The task is to find which of 12 crystals of space group P3m1 has a minimum direct gap of 0.4 eV, within 0.1 eV. We shall calculate the minimum direct gap with PBEsol+D3 in GPAW 26.7.0, taking one candidate after another. Before these calculations, the crystal structures were relaxed with a different method, r2SCAN. We can make use of the mean atomic mass, which is known for every candidate and given in this table.

```json
[
  {"candidate": "ZnCdSeS", "mean atomic mass (u)": 72.2},
  {"candidate": "CaZn5O6", "mean atomic mass (u)": 38.6},
  {"candidate": "SnC", "mean atomic mass (u)": 65.4},
  {"candidate": "ZnCd5Te4Se2", "mean atomic mass (u)": 108.0},
  {"candidate": "MgBeHgS3", "mean atomic mass (u)": 55.0},
  {"candidate": "MgCd5Te4Se2", "mean atomic mass (u)": 104.6},
  {"candidate": "Zn4TeSeS2", "mean atomic mass (u)": 66.5},
  {"candidate": "GeC", "mean atomic mass (u)": 42.3},
  {"candidate": "GaInP2", "mean atomic mass (u)": 61.6},
  {"candidate": "MgZn3Te2Se2", "mean atomic mass (u)": 79.2},
  {"candidate": "Zn3BeS4", "mean atomic mass (u)": 41.7},
  {"candidate": "Zn2CdHgS4", "mean atomic mass (u)": 71.5}
]
```

We can use earlier results for crystals of space group P3m1 here: those with a higher mean atomic mass mostly have a smaller minimum direct gap, so this guides the choice.

Our first calculation is for CaZn5O6, and it gives 0.8 eV. We are above the target, so we go to GeC, whose mean atomic mass is higher at 42.3 u. This gives 3.2 eV. For GeC, the result moved away from the target, not towards it. The mean atomic mass clearly does not tell the whole story, so the search goes on. Since the value is too high, we look for a higher mean atomic mass. MgCd5Te4Se2 has 104.6 u, and its result is 0.4 eV. That is within the tolerance. MgCd5Te4Se2 has the required value, 0.4 eV, found in three runs.